At which biaxial strain in the (001) plane does the in-plane stress of ZrTaCo4Si4 (Cmmm) reach −7.4 GPa, within 0.7 GPa? PET-MAD-S 1.6 calculations in UPET answer this. The entries for this crystal cover -1.6, -0.8, +0.8 and +1.6 % and no other settings.

Starting at +1.6 %, the run gives 6.4 GPa. The value so far is too high. Since more stretching needs more tensile stress, the next run uses +0.8 %, which gives 3.3 GPa. By linear estimate from the last two runs, the target lies near −1.96 %. The run at −1.6 %, the closest setting available, gives −7.0 GPa. The result meets the target of −7.4 GPa within the tolerance. The search is complete.